This section describes a search for the biaxial strain in its plane that brings the film height of ZrHfSe6 (single layer) to 6.093 Å, within 0.007 Å. All runs use PBEsol in VASP 6.6.1. Calculations are available only at the following settings: 0, +1, +2 and +3 %.

An initial calculation at 0 % yields 6.137 Å.

At the extreme setting used first, the computed value is too high. The remaining settings lie on a single side, and +2 % is taken next. It gives 6.047 Å.

From the last two points, a linear estimate puts the target at roughly +1.0 %. Using +1 %, the nearest available setting, the calculation gives 6.092 Å.

This result is within the tolerance, and the search ends after three runs.